The task is to find, among 9 crystals of space group C2/m, one whose band gap is 0.842 eV, within 0.100 eV. I calculate candidates one by one with r2SCAN in the unnamed code.

Earlier calculations give the mean nearest-neighbour distance for each candidate, listed below.

| candidate | mean nearest-neighbour distance (Å) |
|---|---|
| Y2Hf2O7 | 2.013 |
| KCrO2 | 2.181 |
| NaAu7O4 | 2.044 |
| Ti5WC6 | 2.151 |
| SiSn | 2.481 |
| MgV2O6 | 1.732 |
| ZnSnO3 | 1.959 |
| MgAs2O6 | 1.719 |
| GaInCu2O4 | 1.896 |

Among crystals of space group C2/m, a larger mean nearest-neighbour distance mostly goes with a smaller band gap, according to earlier results. That guides which candidate I try.

My first calculation is for Ti5WC6 and gives 0.000 eV. Since the result lies below the target, I pick Y2Hf2O7, whose mean nearest-neighbour distance is smaller at 2.013 Å. It gives 4.901 eV. Too high, so I move to a larger mean nearest-neighbour distance. NaAu7O4 has 2.044 Å and comes out at 0.916 eV. It falls within the tolerance, so this crystal is the one, found after three runs.